The target is a longitudinal speed of sound of 5.0 km/s for CdO (rock salt), with a tolerance of 0.1 km/s. We vary the share of Cd replaced by Zn and calculate each setting with PBEsol in the unnamed code. Only the settings 0, 25, 50, 75 and 100 % can be computed, and the search is restricted to these values.

At 75 %, the first calculation gives 5.9 km/s.

Too high so far. We need a second point to see the trend, and a run at 25 % gives 5.3 km/s.

From the last two runs, a linear estimate gives about 0 %. At 0 %, the nearest available setting, the result is 5.1 km/s.

With this result inside the tolerance, the search is complete. It took three runs in total.